## Search over strain along [0001] under uniaxial stress for a target effective hole mass in Mo2SeS3 (P3m1)

The question here is at which strain along [0001] under uniaxial stress the effective hole mass of Mo2SeS3 (P3m1) reaches 0.665 mₑ, within 0.010 mₑ. We answer it with calculations using PBE+D2 in ABINIT. The structures used here are not relaxed with the same method. They were relaxed earlier with PBE+D3(BJ). Results can be looked up for the settings -3, -2, -1 and 0 %, but not for any intermediate setting.

A first calculation at 0 % yields 0.778 mₑ. With the first run at the edge of the range and its value too high, there is just one direction left. We continue with -1 % and obtain 0.731 mₑ. A straight line through the two latest points meets the target at roughly -2.4 %, so the next run is at the nearest available setting, -2 %. It yields 0.684 mₑ. That moved in the right direction but fell short, so we go on to -3 % and get 0.636 mₑ. No setting reaches the target. The neighbouring settings -3 % and -2 % give results on either side of 0.665 mₑ, but neither is within the tolerance. The closer one is -2 %, with 0.684 mₑ. A straight line between the two results reaches 0.665 mₑ at about -2.4 %.

For reference, all of these runs are collected in the following table, in the order they were carried out.

```
strain (%)  hole mass (mₑ)
0                    0.778
-1                   0.731
-2                   0.684
-3                   0.636
```